# Finding the biaxial strain in the (001) plane that gives Co2Ag (I4/mmm) a target volume per atom

We look for the biaxial strain in the (001) plane at which Co2Ag (I4/mmm) has a volume per atom of 12.31 Å³, within 0.02 Å³, and run PBEsol calculations in VASP 6.6.1 to find it. The data set contains runs at -3.6, -2.4, -1.2 and 0 % only.

Starting at -1.2 %, the calculation gives 12.49 Å³. Because the value is too high and stretching a crystal usually gives it more volume, the search chooses -2.4 % next. That run returns 12.38 Å³. From a linear estimate through the last two points, the target lies near -3.2 %. We take -3.6 %, the nearest setting, and get 12.27 Å³. The search ends without a match. The target of 12.31 Å³ lies between the results for the neighbouring settings -3.6 % and -2.4 %, yet both miss the tolerance. Of the two, -3.6 % comes closest with 12.27 Å³. Linear interpolation puts the target at roughly -3.2 %.